Selection of a crystal by formation energy among crystals that contain molybdenum

To identify a crystal with a formation energy of −0.45 eV/atom (tolerance 0.02 eV/atom) among 9 crystals that contain molybdenum, candidates were calculated sequentially with rev-vdW-DF2 in VASP 6.6.1.

Values of mean nearest-neighbour distance for each candidate, from earlier calculations, are listed below.

```
candidate   structure  mean nearest-neighbour distance (Å)
NbMo3Se3S5       P3m1                                2.470
TaNbMo2Se8       Pmm2                                2.570
TaWMo2Se8       P-6m2                                2.558
MoCl6           Im-3m                                2.298
MoSnTe4          P3m1                                2.868
Mo4TeSe3S4         Pm                                2.469
Mo2P3           P-6m2                                2.329
W3MoTe2Se6         Pm                                2.576
W2Mo2TeSe7       P3m1                                2.561
```

In earlier results for crystals that contain molybdenum, mean nearest-neighbour distance and formation energy mostly increase together. Candidates are chosen accordingly. Starting with W2Mo2TeSe7, the result is −0.54 eV/atom. Too low. Moving to a larger mean nearest-neighbour distance, the next run is W3MoTe2Se6 (mean nearest-neighbour distance 2.576 Å), with a result of −0.45 eV/atom. The result matches the target, which identifies this crystal as the one sought and ends the search.